Which pressure gives IrSn2 (fluorite) the wanted Fermi velocity

To find the pressure at which the Fermi velocity of IrSn2 (fluorite) is 7.75 ×10⁵ m/s, within 0.01 ×10⁵ m/s, I ran a series of calculations with PBEsol in GPAW 26.7.0. I should add that I can only run the calculations at 0, 1, 2 and 4 GPa and at nothing in between.

I started at 0 GPa and got 7.67 ×10⁵ m/s. With the first run at the very end of the range and its value too low, there was just one direction left to go. 1 GPa came next and gave 7.75 ×10⁵ m/s. Since this lies within the tolerance, the search was complete after two runs.